At which pressure does the minimum optical phonon frequency of YSc2N3 (Immm) reach 163.37 cm⁻¹, within 2.00 cm⁻¹? We answer this with calculations using PBE in Quantum ESPRESSO. One practical point before we go on: calculations can be done only at 0, 2, 4, 6 and 8 GPa.

Our first run is at 8 GPa. It gives 171.99 cm⁻¹. Here is what we know so far: the first run used the end of the range, and its value is too high. The remaining settings all lie on one side of it. Trying 6 GPa next, we get 162.50 cm⁻¹. That is close enough to the target of 163.37 cm⁻¹, so the search stops here after two runs. Between the runs, the value should pass 163.37 cm⁻¹ at about 6.18 GPa, if we interpolate.